The search concerned TiW (Cmmm): at which biaxial strain in the (001) plane would its density of states near the Fermi level be 1.27 states/eV per atom, within 0.01 states/eV per atom? It was carried out with PBE in FLEUR. Before these calculations, the structures had been relaxed with a different method, PBEsol. Only the settings -2, -1, 0, +1 and +2 % were open to calculation.

Starting at 0 %, the calculation gave 1.35 states/eV per atom. As the result lay above the target and the direction was not yet known, a second run was made at −2 %. This gave 1.40 states/eV per atom.

The last step had gone the wrong way, so the next run was made on the other side, at +1 %. It gave 1.32 states/eV per atom. By a linear estimate through the last two points, the target lay at about +2.9 %. At +2 %, the nearest setting that could be used, the result was 1.27 states/eV per atom. The result was therefore close enough to the target of 1.27 states/eV per atom, and no further runs were made.